A step-by-step screen of films that contain selenium for a wanted ionisation energy

Our question is which of 10 films that contain selenium has an ionisation energy of 5.898 eV, allowing a tolerance of 0.060 eV. We calculate the ionisation energy with TPSS in VASP, one candidate after another. The structures used here were not relaxed with the same method but had been relaxed beforehand with PBEsol. The table below lists the band gap of all candidates, taken from calculations done earlier.

| candidate | crystal structure | film | band gap (eV) |
|---|---|---|---|
| CdSe(110) | zinc blende | 12.9 Å | 1.367 |
| BeCdSeS(11-20) | R3m | 7.7 Å | 2.529 |
| Zn2SeS(11-20) | R3m | 3.9 Å | 2.890 |
| Hf3Se2O4(101) | – | 9 Å, Se at the surface | 1.404 |
| SnPbSeS(11-20) | R3m | 8.4 Å | 1.009 |
| Pb2SeS(11-20) | P3m1 | 6.3 Å | 0.555 |
| GeSe2(010) | Fdd2 | 9.8 Å | 1.208 |
| BaSe(001) | rock salt | 16.4 Å | 1.878 |
| GeSnTeSe(110) | P4mm | 8.9 Å | 0.511 |
| BiSbTe2Se(010) | Cm | 4.3 Å | 1.307 |

We can let earlier results guide the search. Among films that contain selenium, those with a larger band gap have mostly also shown a higher ionisation energy. The first candidate is CdSe(110), and the calculation gives an ionisation energy of 5.703 eV. This is too low, so we next try a crystal with a larger band gap: Hf3Se2O4(101), whose band gap is 1.404 eV. It gives 5.883 eV. With this result we have found the crystal we were after, and no further calculations are needed. In total, the search for 5.898 eV took two runs.